We want the biaxial strain in the (001) plane that brings the mean nearest-neighbour distance of BiFeO3 (P4mm) to 2.0003 Å, allowing 0.0007 Å either way. Calculations with rev-vdW-DF2 in VASP 6.6.1 settle this. We can only run the calculation at -1.5, 0, +1.5 and +3 %.

At 0 %, the first run gives 1.9954 Å.

The value so far is too low. Since stretching a crystal usually moves its atoms apart, the next setting to try is +1.5 %, which gave 1.9999 Å.

This is close enough to the target of 2.0003 Å, and the search ends after two runs.